For GeSb2Te4 (R-3m), we search for the biaxial strain in the (0001) plane that gives a density of states near the Fermi level of 0.48 states/eV per atom within 0.01 states/eV per atom. The runs use PBEsol in VASP. Calculations are available only at 0, +1.5, +3 and +4.5 %.

The search begins at 0 %, with a result of 0.33 states/eV per atom.

The search began at an end of the available settings. That result falls short of the target. The next candidate is +1.5 %, on the only side left. It yields 0.39 states/eV per atom.

This moves toward the target but falls short. At +3 %, further on, the result is 0.46 states/eV per atom.

Still short of the target. A run further on, at +4.5 %, yields 0.49 states/eV per atom.

The target is reached within the tolerance. In total, four runs were made.

Interpolated, the setting for exactly 0.48 states/eV per atom is about +4.00 %.